For SrTi2PbO6 (P4/mmm), we search for the pressure that brings the density to 7.0 g/cm³. A result within 0.1 g/cm³ counts as a match. The method is r2SCAN, and the program is VASP. Only the following settings are possible for the runs: 0, 5, 10 and 20 GPa.

The first run is at 0 GPa. It gives 6.7 g/cm³.

The result was too low, so the setting had to change. From physics, pressure raises the density. This points to 10 GPa, which gave 7.0 g/cm³. This is within the tolerance of the target, so the search ends.